### Searching among crystals of space group Pm-3m for a given refractive index

The task is to find, among 17 crystals of space group Pm-3m, a crystal whose refractive index is 1.51 within 0.03. Each candidate is calculated in turn with PBEsol, using VASP.

From earlier calculations, the band gap of each candidate is already known, as listed below.

```
candidate	band gap (eV)
K3AgBr4	1.34
Cs3KBr4	4.16
Mg4SeO3	3.12
K4HF3	4.08
Na4BrCl3	4.74
Sr3CaO4	3.17
CsNa3F4	3.57
Li3AgCl4	1.53
RbAg3Br4	0.67
Cs3RbF4	5.24
Na3LiI4	3.69
KLi3Br4	4.11
Rb4IBr3	4.03
Ca3PCl3	1.66
Sn3PbF8	3.16
Li4I3Cl	4.10
Na3LiCl4	5.19
```

For crystals of space group Pm-3m, earlier results indicate that the refractive index is mostly lower where the band gap is larger. We let this steer the search.

Starting with Rb4IBr3, the calculation gives 1.63. Too high, so a larger band gap is wanted. We take Na4BrCl3 (4.74 eV), which yields 1.63. To bring the value down, we move to Cs3RbF4, whose band gap of 5.24 eV is larger. Its result is 1.53. So this is the crystal we were seeking, and no further candidates need be examined.